**Search among crystals of space group P-1 for a chosen band gap**

Among 9 crystals of space group P-1, which has a band gap of 1.0 eV, within 0.1 eV? To find out, we calculated the band gap of one candidate at a time with SCAN in VASP. The crystal structures used here had been relaxed beforehand with PBEsol.

Before the search, the mean atomic mass of each candidate was already available. It is listed below.

```
candidate  mean atomic mass (u)
Na4TeO5                      30
Si2GeSnO8                    31
Ag4TeO5                      64
KMoS2                        50
Y2TaNbO8                     48
Li4TeO5                      24
Li2NiW2O8                    44
W3Mo                        162
Fe2SbAsS2                    62
```

Earlier results for crystals of space group P-1 show that those with a higher mean atomic mass mostly have a smaller band gap. We use this to guide the choice of candidates. Starting with Y2TaNbO8, we obtain a band gap of 4.0 eV. This is too high, so the next candidate should have a higher mean atomic mass. We chose W3Mo, with a mean atomic mass of 162 u, which gives 0.0 eV. This is below the target, so we turned to Fe2SbAsS2, whose mean atomic mass of 62 u is lower. Its result is 0.8 eV. The value lies below the target. A crystal with a lower mean atomic mass is therefore next: KMoS2, whose mean atomic mass is 50 u. It gives 1.0 eV. This crystal therefore meets the requirement, and no further candidates need to be calculated.